# Search over pressure for a given density of Ga6In2Te3Se5 (P3m1)

Task: set the pressure so that the density of Ga6In2Te3Se5 (P3m1) is 5.290 g/cm³, within 0.020 g/cm³. Method: r2SCAN+D3(BJ). Program: GPAW 26.7.0. The choice of setting is limited to 0, 0.5, 1 and 2 GPa.

The search starts at 2 GPa. The result is 5.629 g/cm³.

The value so far is too high. Since pressure raises the density, the next setting is 1 GPa. It gives 5.484 g/cm³.

From the last two runs, a straight line puts the target at about −0.34 GPa. At 0 GPa, the closest setting, the run gives 5.302 g/cm³.

This is within the tolerance. The search ends.